The biaxial strain in the (0001) plane at which MoS2 (P6_3/mmc) reaches a given volume per atom

At what biaxial strain in the (0001) plane does the volume per atom of MoS2 (P6_3/mmc) come to 17.8 Å³, within 0.1 Å³? This is answered by calculations with PBE+D3(BJ), carried out in the unnamed plane-wave code. Within this data set, results can only be looked up at -1.6, -0.8, 0, +0.8 and +1.6 %.

The first run, at 0 %, gives 17.3 Å³. We know that stretching a crystal usually gives it more volume. With the value so far too low, the next run is placed at +0.8 %. It gives 17.5 Å³.

Following a straight line through the two most recent runs, the target would be met at roughly +2.00 %. At +1.6 %, the nearest setting, the result is 17.8 Å³. This is within the tolerance, so the search ends at +1.6 % with 17.8 Å³, after three runs in total.